Using VASP 6.6.1 with PBEsol, candidates among 9 crystals that contain lithium are calculated one by one until one has a band gap of 1.190 eV, within 0.090 eV.

Listed below is the mean atomic mass of every candidate, known in advance.

<table>
<tr><th>candidate</th><th>mean atomic mass (u)</th></tr>
<tr><td>LiMg14BiO16 (P4/mmm)</td><td>25.38</td></tr>
<tr><td>LiRh2As (Heusler)</td><td>71.92</td></tr>
<tr><td>Li4GeO4 (Cmcm)</td><td>18.27</td></tr>
<tr><td>Li3BiO4 (I-43m)</td><td>36.72</td></tr>
<tr><td>CaLiAlHg (F-43m)</td><td>68.65</td></tr>
<tr><td>BaLi4MgSi2 (Pmm2)</td><td>30.70</td></tr>
<tr><td>Li2PdH4 (I4/mmm)</td><td>17.76</td></tr>
<tr><td>Li2Ag2I2O (I4/mmm)</td><td>71.35</td></tr>
<tr><td>Li2LaNdO4 (I-4m2)</td><td>45.13</td></tr>
</table>

For crystals that contain lithium, earlier results link a higher mean atomic mass with a smaller band gap in most cases. Candidates are picked with this in mind.

The first calculation, for CaLiAlHg, gives 0.000 eV.

The result lies below the target. The next candidate therefore has a lower mean atomic mass: Li2LaNdO4, at 45.13 u, which gives 0.000 eV.

The result is below target. Next comes LiMg14BiO16, whose mean atomic mass is lower at 25.38 u, and it gives 2.351 eV.

Linear estimate: target at a mean atomic mass near 35.13 u. Of the remaining candidates, Li3BiO4 at 36.72 u comes closest. Result: 1.151 eV.

This is the crystal that was looked for, so the search stops here.